# Finding a crystal with a given band gap among crystals that contain hafnium

Below, 8 crystals that contain hafnium are examined one at a time until one has a band gap within 0.100 eV of 2.247 eV. Each band gap is calculated with revPBE in Quantum ESPRESSO 7.5. The atomic positions and cell shapes were taken from a prior relaxation with PBE.

For all candidates the mean atomic mass is already known. It is listed here.

| candidate | structure | mean atomic mass (u) |
|---|---|---|
| ZrHfSiGeO8 | I-4 | 42 |
| Hf3SnO8 | P-4m2 | 65 |
| HfTiO4 | I-4m2 | 48 |
| HfSn2Pb3O9 | P4/mmm | 79 |
| HfSi2SnO8 | P1 | 40 |
| Zr2Hf3N5 | R-3m | 79 |
| HfTiPb2O6 | P4/mmm | 74 |
| Sr2HfRuO6 | P4/mmm | 55 |

The choice is guided by what earlier results show for crystals that contain hafnium: where the mean atomic mass is higher, the band gap is mostly smaller.

First we calculate HfSn2Pb3O9, which gives 1.626 eV. Since the value falls short of the target, HfTiPb2O6 was taken next because of its lower mean atomic mass of 74 u. The result is 1.733 eV. A straight line through the last two results puts the target at a mean atomic mass of about 50 u. Of the remaining candidates, HfTiO4 comes nearest (48 u), and it gives 2.266 eV. That matches the target of 2.247 eV, so this crystal is the one sought.